Zr3Ti5Si8 (Pmm2): finding the pressure that gives a target density

This study searches for the pressure that brings the density of Zr3Ti5Si8 (Pmm2) to 5.00 g/cm³, to within 0.01 g/cm³, using r2SCAN calculations in VASP. Runs can be performed at 0, 2, 4 and 6 GPa, and at no settings in between.

A first calculation at 0 GPa returns 4.78 g/cm³. At this point the result is too low. It is known that pressure raises the density. This points the search toward 4 GPa, where the value is 4.93 g/cm³. A straight line through the last two runs reaches the target at about 5.9 GPa. The nearest available setting is 6 GPa, which gives 5.00 g/cm³. Since this falls within the tolerance, the search is finished.

The following table gathers every run from the preceding description, in chronological order.

| pressure (GPa) | density (g/cm³) |
|---|---|
| 0 | 4.78 |
| 4 | 4.93 |
| 6 | 5.00 |